Search among crystals that contain bismuth for a crystal with a given maximum zone-centre phonon frequency without LO shift

Aim: a crystal among 16 crystals that contain bismuth with a maximum zone-centre phonon frequency without LO shift of 1610.94 cm⁻¹, within 30.00 cm⁻¹. Method: PET-OMAD-S in UPET, one candidate at a time.

The candidates and their known mean atomic masses:

```
candidate       structure  mean atomic mass (u)
InAuBi       half-Heusler                   174
Zr4Bi4C            I4/mmm                   135
SrBi3          Cu3Au type                   179
GaMo6Bi              Pm-3                   107
Cu3BiSe4             C2/m                    89
BiAs                  R3m                   142
PbBi2Te4            I-4m2                   162
Ga4BiSb3             Amm2                   107
B6Bi                 R-3m                    39
Ba2YBiO6            Fm-3m                    67
ScBiH6              Fm-3m                    32
Ga2InBi2Sb           P3m1                   132
Cu3Au3Sn5Bi          P3m1                   132
Li3BiTe4            I-42m                    93
GeBiTe2              R-3m                   134
K3Bi             P6_3/mmc                    82
```

I guide the choice by a trend seen in earlier results for crystals that contain bismuth: those with a higher mean atomic mass mostly have a lower maximum zone-centre phonon frequency without LO shift. Run 1: PbBi2Te4, with a maximum zone-centre phonon frequency without LO shift of 112.92 cm⁻¹. The value is below the target. I move to ScBiH6, whose mean atomic mass is lower (32 u), and obtain 1593.42 cm⁻¹. This crystal is the one I was looking for, so the search ends here.